One at a time, candidates from 9 crystals of four elements are calculated with PBEsol in SIESTA 5.4.2 until one shows a formation energy of -1.8790 eV/atom, within 0.0900 eV/atom. The search can draw on the mean atomic mass of each candidate, already known and given in the table below.

\begin{tabular}{lrr}
\hline
candidate & structure & mean atomic mass (u) \\
\hline
GePb2Te2S & P3m1 & 129 \\
TiVW2O8 & Cmm2 & 50 \\
YCuSO & R3m & 50 \\
Li4GaIn2Bi & R-3m & 67 \\
SnPbTeSe & P4/mmm & 133 \\
Mn2CuSbSe4 & Cm & 76 \\
Cu2Au2BiSb & I4mm & 142 \\
RbKRhF6 & F-43m & 38 \\
Al2Ga4AsP5 & Pmm2 & 47 \\
\hline
\end{tabular}

Since earlier results for crystals of four elements mostly pair a higher mean atomic mass with a higher formation energy, the candidates are chosen accordingly. For Mn2CuSbSe4, the first candidate, the calculated formation energy is -0.1547 eV/atom. Since the value is too high, RbKRhF6 is chosen next for its lower mean atomic mass of 38 u. It yields -2.3714 eV/atom. A straight line through the last two results suggests a mean atomic mass near 46 u. Al2Ga4AsP5, at 47 u, is the nearest remaining candidate and yields -0.4315 eV/atom. After three runs, the search closes without a crystal of the required kind. The rule applied throughout, together with the values obtained, points to a mean atomic mass between 38 u and 47 u, yet no remaining candidate lies in that range. Of the computed crystals, RbKRhF6 comes nearest, with -2.3714 eV/atom.